# Target electron affinity of Zn4Te2SeS (Cm): scan over thickness of a film with (010) faces

Calculations with PBE in the unnamed plane-wave code were run for Zn4Te2SeS (Cm) to find the thickness of a film with (010) faces giving an electron affinity of 3.18 eV, within 0.03 eV. The available settings were 4.2, 6.3, 8.3 and 10.4 Å, and no runs were made at other values.

Starting at 10.4 Å, the calculation returned 3.72 eV. The first result, obtained at the end of the available range, was too high. Only one direction was left to search, and 6.3 Å was tried next. It gave 3.59 eV.

Since the last step had not gone far enough, the next run was at 4.2 Å. The result was 3.18 eV. This met the requirement, and no further runs were made.

The table below lists all runs described above, in the order in which they were made.

| thickness (Å) | electron affinity (eV) |
|---|---|
| 10.4 | 3.72 |
| 6.3 | 3.59 |
| 4.2 | 3.18 |